# Mean nearest-neighbour distance of AlAgSe2 (I-42d) as a function of biaxial strain in the (001) plane

Calculations with HSE06 in VASP 6.6.1 are used to locate the biaxial strain in the (001) plane at which the mean nearest-neighbour distance of AlAgSe2 (I-42d) equals 2.4709 Å to within 0.0005 Å. Runs are available only at -1, -0.5, 0, +0.5 and +1 %.

We begin at 0 % and obtain 2.4658 Å.

Because stretching a crystal usually moves its atoms apart, a value that is too low calls for a move toward +0.5 %. That run gives 2.4684 Å.

A linear estimate from the last two runs puts the target near +0.98 %. The closest setting available is +1 %, and it yields 2.4710 Å.

The search is complete after three runs, since this value is within the tolerance.